Control of the volume per atom of HfSeS (P3m1) by the pressure

For HfSeS (P3m1), the pressure is sought at which the volume per atom comes to 22.263 Å³ within 0.050 Å³. The runs use PBE+D3(BJ) in GPAW. Calculations are available only at the following settings: 0, 0.5, 1 and 2 GPa.

A first run is made at 0 GPa. It gives 22.864 Å³. The value so far is too high. Since pressure lowers the volume per atom, the next run uses 1 GPa, which gives 22.272 Å³. This is within the tolerance, which ends the search after two runs.